The search looks among 11 crystals of three elements for one with a density of 6.7 g/cm³, within 0.2 g/cm³. Candidates are calculated one by one with PBE in VASP 6.6.1. For each candidate, the mean atomic mass is known in advance:

```json
[
  {"candidate": "WCl3F2 (P3m1)", "mean atomic mass (u)": 54.70},
  {"candidate": "CaCu3C2 (P4/mmm)", "mean atomic mass (u)": 42.46},
  {"candidate": "Bi2TeO4 (I4mm)", "mean atomic mass (u)": 87.08},
  {"candidate": "NaPtCl3 (cubic perovskite)", "mean atomic mass (u)": 64.88},
  {"candidate": "Ta2GaN3 (P6/mmm)", "mean atomic mass (u)": 78.94},
  {"candidate": "Sc2BSb3 (P-4m2)", "mean atomic mass (u)": 77.67},
  {"candidate": "SnBi2O5 (I4mm)", "mean atomic mass (u)": 77.08},
  {"candidate": "Na4AlO (P-1)", "mean atomic mass (u)": 22.49},
  {"candidate": "LuW3B (P4mm)", "mean atomic mass (u)": 147.46},
  {"candidate": "Al3WB2 (P4/mmm)", "mean atomic mass (u)": 47.73},
  {"candidate": "Be3CdSe4 (P-4m2)", "mean atomic mass (u)": 56.92}
]
```

Earlier data on crystals of three elements show that the density is mostly higher where the mean atomic mass is higher. This holds for crystals of three elements and directs the search.

First, Na4AlO is calculated: 1.6 g/cm³.

This is too low, so a crystal with a higher mean atomic mass is next: NaPtCl3, at 64.88 u. It gives 4.5 g/cm³.

By a straight line through the two latest results, the target lies near a mean atomic mass of 97.04 u. The nearest remaining candidate is Bi2TeO4, with 87.08 u, which gives 7.9 g/cm³.

Linear estimation places the target at a mean atomic mass near 79.24 u. Among the candidates left, Ta2GaN3 lies nearest, at 78.94 u, and its result is 10.5 g/cm³.

Contrary to the rule, Ta2GaN3 leads away from the target. The mean atomic mass alone does not decide the outcome, and the search continues. Since the value is above the target, SnBi2O5 is chosen for its lower mean atomic mass of 77.08 u. Its result is 6.6 g/cm³.

This is the crystal that was looked for, and the search ends.